Here it is shown how one of 12 crystals of space group C2 can be found with a minimum direct gap within 0.100 eV of 1.812 eV. Each calculation is made with PBE in the unnamed plane-wave code and covers a single candidate.

The formation energy of each candidate is known from earlier calculations and is listed in the following table.

```
candidate   formation energy (eV/atom)
Ge3Se2O4                         -1.03
YSc4GaN6                         -1.47
ZnHg2Se3                         -0.31
ScAlSi2O7                        -2.97
MgZn3Cd2O6                       -1.45
Sn3Se2O4                         -0.90
Si2GeCO8                         -1.95
GeC2O6                           -1.07
Sc4AlInN6                        -1.32
Si3Se2O4                         -1.85
CdSi2SnO7                        -2.14
Al2AsP                           -0.56
```

Earlier results for crystals of space group C2 show that those with a higher formation energy mostly have a smaller minimum direct gap. This is used to guide the choice of the next candidate. To begin with, the minimum direct gap of Si2GeCO8 is calculated. It is 4.509 eV. A higher formation energy should bring the value down, so Al2AsP is chosen, with -0.56 eV/atom. Its result is 1.505 eV. A straight line through the last two results puts the target at a formation energy of about -0.70 eV/atom. Of the remaining candidates, Sn3Se2O4 comes nearest, with -0.90 eV/atom, and gives 0.889 eV. For Sn3Se2O4, the result moved away from the target rather than towards it. It can be seen that formation energy is not the only thing that matters. The search is therefore carried on. A lower formation energy should bring the value up, so Sc4AlInN6 is chosen, with -1.32 eV/atom. Its result is 1.756 eV. With this crystal the target is reached, so no further candidates need to be calculated.